The aim is to find the share of Sr replaced by Ca at which Sr2LiPt (Cm) has a mean nearest-neighbour distance of 2.822 Å within 0.006 Å, using r2SCAN calculations in the unnamed plane-wave code. Runs are available only at 0, 33.3, 50, 83.3 and 100 %.

Run 1 at 100 %: 2.760 Å.

The first result, obtained at the outermost setting, is under the target. All remaining settings therefore lie in one direction, and the next run, with 83.3 %, gives 2.765 Å.

The step helped but did not suffice. At 50 %, further along, the result is 2.807 Å.

A linear estimate from the last two runs puts the target near 38 %. The closest setting available is 33.3 %, and it yields 2.824 Å.

This meets the target of 2.822 Å within the allowed deviation. No further runs are needed.

The runs described above are summarized below in chronological order.

```
share replaced (%),mean nearest-neighbour distance (Å)
100,2.760
83.3,2.765
50,2.807
33.3,2.824
```